Among 12 crystals of space group P-3m1, I looked for one with a Fermi velocity of 1.8 ×10⁵ m/s, within 0.3 ×10⁵ m/s, calculating the Fermi velocity with PBEsol in VASP 6.6.1 for one candidate at a time. The structures were not relaxed in these calculations but had been relaxed with PBE before. Each candidate's mean atomic mass, known in advance, is given below:

```
candidate	mean atomic mass (u)
VWN2	65.7
TiCrO2	33.0
TiTaN2	64.2
NiPdBi2	145.8
CuAuSn2	124.5
Mo2C	68.0
CuAuGe2	101.4
TiCrTe2	88.8
AuPdSn2	135.2
NbMnAs2	74.4
ZrMoN2	53.8
TiWN2	64.9
```

For crystals of space group P-3m1, earlier results indicate that the Fermi velocity is mostly higher where the mean atomic mass is higher. The choice of candidates followed this.

I began with CuAuSn2, whose Fermi velocity came out as 11.0 ×10⁵ m/s. The result being too high, the next candidate was TiCrO2, which has a lower mean atomic mass (33.0 u). It gave 1.8 ×10⁵ m/s. This result, 1.8 ×10⁵ m/s for TiCrO2, is within the tolerance, so the search ended after two runs.